### Screening crystals of three elements for a target density

The search covers 9 crystals of three elements. The target is a density of 6.127 g/cm³ with a tolerance of 0.100 g/cm³, and each candidate is calculated singly with PBE+D3(BJ) in GPAW.

The candidates and their known mean atomic masses are listed below.

```
candidate  structure  mean atomic mass (u)
Ga2TeSe        P-6m2                  86.5
AsHS3            R-3                  34.4
Hg2AsI           R3m                 150.8
CdPbTe2        P-6m2                 143.7
Zr3SeS5         P3m1                  57.0
B2TeS2         P-3m1                  42.7
Ta2NiSe5        Cmcm                 101.9
GaAgTe2        I-42d                 108.2
CaMg2I6         C2/m                  94.5
```

The choice among candidates rests on a trend seen earlier for crystals of three elements. There, a higher density mostly accompanies a higher mean atomic mass. First, AsHS3 is examined. Its density is 3.522 g/cm³. This result is too low. A crystal with a higher mean atomic mass is taken next. This is GaAgTe2, with a mean atomic mass of 108.2 u, and it gives 5.972 g/cm³. The value falls short of the target, so the search moves to a higher mean atomic mass. The next candidate, CdPbTe2, has 143.7 u. It yields 6.162 g/cm³. This crystal is therefore the one sought, and the search ends.